## What biaxial strain in the (100) plane brings WMo (Cmmm) to the wanted maximum zone-centre phonon frequency without LO shift

The task is to find the biaxial strain in the (100) plane at which WMo (Cmmm) has a maximum zone-centre phonon frequency without LO shift of 250 cm⁻¹, to within 1 cm⁻¹. The maximum zone-centre phonon frequency without LO shift is calculated with EAM in LAMMPS. Calculations can only be carried out at the following settings: -2, -1, 0, +1 and +2 %.

We start at -2 %. The result is 275 cm⁻¹.

Next comes -1 %, which gives 272 cm⁻¹. It is chosen because the first run, made at the extreme setting, gave a value that was too high, so only settings on the opposite side are left to try.

The last step went the right way but not far enough, so the next run is at +1 %, further on. It gives 260 cm⁻¹.

A linear estimate based on the last two runs gives about +2.7 %. Running at the nearest setting, +2 %, yields 250 cm⁻¹.

This is within the tolerance of the target, so the search ends here.